12 crystals that contain aluminium. Looking for a band gap of 1.56 eV (within 0.07 eV). One calculation per candidate, PBEsol in GPAW. Relaxation was done separately, with PBE.

Candidates and their mean atomic mass, known in advance:

| candidate | mean atomic mass (u) |
|---|---|
| LaYAl2O6 (R32) | 37.8 |
| TiAl4W (F-43m) | 56.6 |
| LiAlS2 (P3m1) | 24.5 |
| ScAlInN3 (Imm2) | 38.1 |
| ScAlGaN3 (Imm2) | 30.6 |
| Al3Ag (P6_3/mmc) | 47.2 |
| Al8Cu2PtIr (P422) | 60.9 |
| Al2In2AsP3 (Cm) | 56.4 |
| Al4GaAs2P3 (Imm2) | 42.0 |
| YAlGa2N4 (Pm) | 38.9 |
| Al4Bi2SbP (P3m1) | 84.8 |
| Mn2AlP2 (Cmmm) | 39.8 |

Among crystals that contain aluminium, earlier results link a higher mean atomic mass to a smaller band gap in most cases. The choice follows this.

First candidate: ScAlInN3. Band gap: 1.81 eV. Over target, so higher mean atomic mass next. Candidate Al4GaAs2P3, mean atomic mass 42.0 u. Result: 1.32 eV. Linear estimate for mean atomic mass: 40.1 u. Mn2AlP2 is closest among those left, with 39.8 u. Value 0.00 eV. Wrong direction with Mn2AlP2, despite its mean atomic mass. Keep searching. Under target, so lower mean atomic mass next. Candidate YAlGa2N4, mean atomic mass 38.9 u. Result: 1.60 eV. This crystal is the one we wanted. Search done after four runs.